**Finding the biaxial strain in the (001) plane at which GeS2 (P4_2/nmc) reaches a set band gap**

Sought is the biaxial strain in the (001) plane that brings the band gap of GeS2 (P4_2/nmc) to 1.22 eV, to within 0.01 eV, as calculated with PBE+D3(BJ) in VASP. Runs can be done only at -4.5, -3, -1.5 and 0 %.

To begin, 0 % is tried, giving 1.11 eV. Result of the first run: too low, at an extreme setting. That leaves the settings on one side only. Next: -1.5 %, which gives 1.22 eV. This is within the tolerance, so the search ends here.